Which of 12 crystals that contain strontium has a formation energy of -1.6169 eV/atom within 0.1000 eV/atom? To answer this, candidates were calculated one after another using PBEsol as implemented in VASP 6.6.1. For reference, the values of volume per atom obtained in earlier calculations are summarised below for all candidates.

```
candidate     structure  volume per atom (Å³)
Sr3LaBi2           Immm                  36.7
Sr2ScVO6         P4/mmm                  12.3
BaSrAl8            Cmmm                  22.4
Ba2Sr2BiSb         Imm2                  40.0
Sr2Mn2O5         P4/mmm                  12.2
KSrHfBiO6        P4/nmm                  14.2
K5BaSrSb3         I-4m2                  42.0
BaSr2ZrTi2O9      P-3m1                  12.8
BaSrW2O6          Fm-3m                  12.8
BaSrNCl             R3m                  24.7
SrEuNF              R3m                  17.5
Sr3PbSe4          Pm-3m                  29.6
```

Earlier results for crystals that contain strontium show that those with a larger volume per atom mostly have a higher formation energy, and this trend was used to guide the choice of candidates. The calculation for Sr2ScVO6, the first candidate, gives -2.9951 eV/atom. The value lies below the target. The next candidate, Sr3PbSe4, has a larger volume per atom of 29.6 Å³ and yields -1.6851 eV/atom. Its value matches the target of -1.6169 eV/atom within the tolerance, so this is the crystal being looked for.